It was to be found at which pressure the mean nearest-neighbour distance of Nb2PbBi2O9 (I4/mmm) comes to 2.0533 Å, within 0.0020 Å. For this, calculations were run with PET-OMAD-S+D3(BJ) in UPET 0.3.1. No runs can be made at settings other than 0, 4, 8 and 16 GPa.

The first run, at 0 GPa, gave 2.0953 Å. It is known that pressure usually brings the atoms closer together. With the current value too high, the search was therefore moved to 4 GPa, where 2.0826 Å was found.

The last two runs, joined by a straight line, reach the target at about 13.2 GPa. The run at 16 GPa, the nearest available setting, gave 2.0520 Å. This lies within the tolerance, and the search was stopped after three runs.

A complete list of the runs is given below, in chronological order.

| pressure (GPa) | mean nearest-neighbour distance (Å) |
|---|---|
| 0 | 2.0953 |
| 4 | 2.0826 |
| 16 | 2.0520 |